### Locating a chosen c-axis phonon-limited hole mobility at 300 K among crystals that contain yttrium

Which of 10 crystals that contain yttrium has a c-axis phonon-limited hole mobility at 300 K of 147.1 cm²/(V s), within 20.0 cm²/(V s)? To find out, the c-axis phonon-limited hole mobility at 300 K is calculated with PBEsol in Quantum ESPRESSO for one candidate at a time. The mobility also draws on other calculations: HSE06 bands from VASP, and GGA electron–phonon couplings from Quantum ESPRESSO.

Each candidate has a band gap known from earlier calculations. These values appear in the following table.

```
candidate	structure	band gap (eV)
YHSe	P-6m2	1.4
NaYSe2	R-3m	1.7
Y2AlN3	P-3m1	0.4
YScAl2N4	R3m	0.2
Y2ScGaN4	R-3m	0.5
YScIn2N4	R3m	1.0
YScN2	R3m	2.1
YGaN2	P-4m2	0.4
YInSeS	R3m	0.5
YTlS2	R-3m	1.4
```

Among crystals that contain yttrium, a larger band gap has mostly gone together with a lower c-axis phonon-limited hole mobility at 300 K in earlier results, and the search makes use of this.

1. The first candidate is YScAl2N4, whose c-axis phonon-limited hole mobility at 300 K comes out at 486.5 cm²/(V s).
2. This is too high, so a crystal with a larger band gap comes next: YHSe, with 1.4 eV. It gives 159.4 cm²/(V s).

The crystal sought is therefore this one, found within the tolerance of the target after two runs.